This search sought the biaxial strain in the (0001) plane giving GeSnBi2Te5 (R3m) a mean nearest-neighbour distance of 3.030 Å, within 0.001 Å. All runs used rev-vdW-DF2 with VASP 6.6.1. Runs were possible only at -1.5, -1, -0.5 and 0 %.

Run 1 was made at −0.5 % and gave 3.025 Å.

The last value came out too low. As stretching a crystal usually moves its atoms apart, the appropriate side was clear, and 0 % produced 3.030 Å.

That met the target of 3.030 Å within the tolerance, which closed the search.